## Finding among crystals of space group R-3m a crystal with a target band gap

Using AM05 in Elk, we calculated the band gap of one candidate at a time, looking among 9 crystals of space group R-3m for a value of 0.545 eV within 0.050 eV. The structures used here had first been relaxed with a different method, PBEsol. The table below listed the candidates with their mean atomic mass, which was known before the search began.

| candidate | mean atomic mass (u) |
|---|---|
| ZrTaC2 | 74.0 |
| NiO | 37.3 |
| MoSn3S8 | 59.0 |
| TaNbC2 | 74.5 |
| ZrSn3S8 | 58.7 |
| GaAlN2 | 31.2 |
| MgAl | 25.6 |
| InAgO2 | 63.7 |
| ScGaN2 | 35.7 |

For crystals of space group R-3m, earlier results indicated that a higher mean atomic mass mostly went with a smaller band gap. We used this to choose among the candidates. For the first candidate, ScGaN2, the calculation gave 1.363 eV. Being too high, the result led to the choice of ZrSn3S8, a crystal with a higher mean atomic mass of 58.7 u, which yielded 0.592 eV. This crystal met the target within the tolerance, and the search ended after two runs.